Calculations with PBE in Quantum ESPRESSO determine the biaxial strain in the (001) plane at which the volume per atom of FeCl2 (rutile) comes to 21.10 Å³, within 0.03 Å³. Runs can be performed at -2.4, -1.6, -0.8 and 0 % and at no other setting.

The first run, at -2.4 %, gives 20.53 Å³.
Because stretching a crystal usually gives it more volume, a value that is too low calls for a move to -1.6 %. That setting gives 20.70 Å³.
A straight line through the last two runs reaches the target at about +0.28 %. The nearest available setting, 0 %, gives 21.08 Å³.
This meets the target within the tolerance, and no further runs are needed.